The aim is to find the share of Sb replaced by As at which the lattice parameter c of GaIn4Sb5 (Imm2) reaches 6.040 Å, within 0.020 Å. This is determined by a series of MACE-MPA-0+D3(BJ) calculations in MACE. Within this study, a crystal can be evaluated at 0, 40, 60, 80 and 100 % only.

A first calculation is made at 60 % and returns 6.217 Å. As the result exceeds the target and its dependence on the setting is not yet known, a second point is taken at 100 %, which gives 6.047 Å. This agrees with the target of 6.040 Å within the tolerance, and the search ends after two runs.